# Setting the biaxial strain in the (0001) plane to get the target density for TaW2MoSe8 (P3m1)

The question was what biaxial strain in the (0001) plane brings the density of TaW2MoSe8 (P3m1) to 9.3 g/cm³, give or take 0.1 g/cm³. I searched for the answer with PBE+D3(BJ) in VASP. Runs are possible only at -3.6, -2.4, -1.2 and 0 %.

My first run, at -1.2 %, gave 8.9 g/cm³. The value so far was too low. Since stretching a crystal usually lowers its density, I knew which side to go to, and the next run at -3.6 % gave 9.3 g/cm³. This is close enough to 9.3 g/cm³, and the search ended with that run.